The question is which of 12 crystals of space group Cmmm has a density of 8.284 g/cm³, within 0.200 g/cm³. The density is calculated with WC in SIESTA 5.4.2, one candidate at a time. For all candidates, the mean atomic mass is available beforehand:

| candidate | mean atomic mass (u) |
|---|---|
| Mn3Zn4Ag | 66.78 |
| TiVO4 | 27.13 |
| Al3Ga | 37.67 |
| MgZnSn2O4 | 48.89 |
| Mn3Zn4Au | 77.91 |
| NbMoSi4 | 50.20 |
| Y3NbO7 | 42.87 |
| SrZr2SnO6 | 48.48 |
| RuWO4 | 58.15 |
| In3Pb | 137.91 |
| HfSnO4 | 60.20 |
| Mn3Zn4Cu | 61.23 |

Among crystals of space group Cmmm, a higher mean atomic mass mostly goes with a higher density, according to earlier results. The search uses this trend to pick the next candidate.

For SrZr2SnO6, the first candidate, the result is 5.855 g/cm³. The next candidate, Mn3Zn4Au, has a higher mean atomic mass of 77.91 u, chosen because the last result was too low. Its result is 9.536 g/cm³. The last two results, taken along a straight line, suggest a mean atomic mass of roughly 67.90 u. Among the candidates left, Mn3Zn4Ag with 66.78 u is the closest match and gives 8.220 g/cm³. With this result the crystal sought is found, and no further candidates are examined.